We search 12 films that contain lead for an ionisation energy of 4.59 eV, allowing 0.08 eV. The candidates are calculated one after another with LDA, using Quantum ESPRESSO.

From earlier calculations we know the band gap of each candidate. These values are collected below.

```
candidate        crystal structure    film  band gap (eV)
PbS(001)                 rock salt   8.8 Å           0.80
SnPb2TeSe2(110)             I4/mmm   9.2 Å           0.21
SnPb4Se5(100)               I4/mmm   4.3 Å           1.26
ZrPbS3(010)                   Pnma   3.7 Å           2.02
Pb2SeS(010)                   C2/m   4.2 Å           1.53
Pb2TeSe(11-20)                R-3m   4.4 Å           1.17
Pb5SeS4(110)                I4/mmm  11.8 Å           0.88
CsPbBr3(010)                  Pnma   9.0 Å           3.02
PbClF(100)                  P4/nmm  10.0 Å           3.34
WPbO4(001)                  I4_1/a   8.7 Å           2.72
PbSe(110)                rock salt  17.4 Å           0.56
PbF2(111)                 fluorite  17.0 Å           4.05
```

For films that contain lead, earlier results show that band gap and ionisation energy mostly rise together: a larger band gap usually means a higher ionisation energy. The choice follows from this.

1. Our first choice is SnPb4Se5(100), and its ionisation energy is 4.88 eV.
2. Too high. A smaller band gap should help, so the next candidate is Pb5SeS4(110), with a band gap of 0.88 eV. It gives 4.57 eV.

Pb5SeS4(110) meets the target with 4.57 eV, after two runs.